For NaNbO3 (R3m), I searched for the biaxial strain in the (11-20) plane that sets its minimum direct gap to 3.35 eV, within 0.01 eV, using PBE in SIESTA 5.4.2. I could only run the calculations at 0, +1.2, +2.4 and +3.6 %, so the answer has to come from those settings.

The first calculation, at +3.6 %, comes out at 3.22 eV. Because I had started at an extreme setting and fallen short, there was only one direction left to go. I moved to +1.2 % and obtained 3.28 eV. Still not there, although the trend is right. A step further, to 0 %, gives 3.35 eV. That is close enough to the target of 3.35 eV, so the search ends after three runs.